The biaxial strain in the (010) plane at which FeNiPdPt (Pmmm) reaches a chosen density

The question was at which biaxial strain in the (010) plane the density of FeNiPdPt (Pmmm) comes to 12.842 g/cm³, within 0.020 g/cm³. I answered it by calculations with SevenNet-l3i5 in SevenNet 0.13.0. As it stands, we can compute results at -4.5, -3, -1.5 and 0 % and at no other settings.

A first run at 0 % gave a value of 12.576 g/cm³. With the result too low, I relied on the fact that stretching a crystal usually lowers its density. That points towards -1.5 %, which gave 12.704 g/cm³. A linear estimate based on the last two runs gives about -3.1 %, so I took the nearest available setting, -3 %. It gave 12.851 g/cm³. As this is within the tolerance, no further runs were needed. The search took three runs in total.